## Searching crystals that contain aluminium for a given minimum direct gap

Among 12 crystals that contain aluminium, one with a minimum direct gap of 1.0 eV, within 0.1 eV, is wanted. Calculations with SCAN in VASP treat one candidate at a time. A separate relaxation with PBE+D3(BJ) supplied the crystal structures. For each candidate, the mean atomic mass is known in advance, as listed below.

| candidate | mean atomic mass (u) |
|---|---|
| Al2Tl2Se3S (P3m1) | 91.5 |
| Na2Al2Se3S (P3m1) | 46.1 |
| AlAsSe2S2 (P-4) | 54.0 |
| Al2PN (P-6m2) | 24.7 |
| Al2SeS (R3m) | 41.2 |
| AlB7N8 (Imm2) | 13.4 |
| AlB3N4 (P-6m2) | 14.4 |
| AlGaAsN (P-6m2) | 46.4 |
| MgAl2Se2S2 (R-3m) | 42.9 |
| Al4Te2SeS (P3m1) | 59.3 |
| AlB2N3 (Amm2) | 15.1 |
| K2Al2Se3S (P3m1) | 50.1 |

Among crystals that contain aluminium, a higher mean atomic mass has in earlier results mostly gone together with a smaller minimum direct gap. The search draws on this tendency.

1. Starting with MgAl2Se2S2, we obtain 3.0 eV.
2. The next candidate, Al2Tl2Se3S, has a higher mean atomic mass of 91.5 u, since the last result was too high. It gives 1.0 eV.

This meets the target of 1.0 eV within the tolerance. The crystal sought has been found after two runs.